Sought: the biaxial strain in the (010) plane that gives IrRu3O8 (Cmmm) a density of 8.277 g/cm³ ± 0.020 g/cm³. Method: PBE. Program: VASP 6.6.1. Calculations are available only at -2, -1, 0, +1 and +2 %.

Run 1: 0 %, result 8.046 g/cm³.

The result is too low. The next setting, -1 %, was taken on the side indicated by the fact that stretching a crystal usually lowers its density. It gave 8.166 g/cm³.

The straight line through the previous two results meets the target at roughly -1.9 %, so the next run is at -2 %, the closest setting available. It gives 8.289 g/cm³.

The run at -2 % gives 8.289 g/cm³, which is within tolerance. The search is complete.